Tuning the lattice parameter c of H3C4S2NO (P-1) through the pressure

For H3C4S2NO (P-1), the pressure is varied until the lattice parameter c reaches 10.3085 Å within 0.0700 Å, with each run calculated by HSE06+D3 in VASP 6.6.1. The choice is limited to 0, 1.5, 3 and 6 GPa, because runs were possible only at these settings.

A first run at 0 GPa results in 10.7827 Å. Up to this point the value was too high. It is known that pressure usually shortens the lattice parameters, so the search moved to 3 GPa and obtained 9.8690 Å.

A linear estimate from the last two runs puts the target at about 1.6 GPa, so the next run is at 1.5 GPa, the nearest setting available. It gives 10.3124 Å. This meets the target within the tolerance, which ended the search.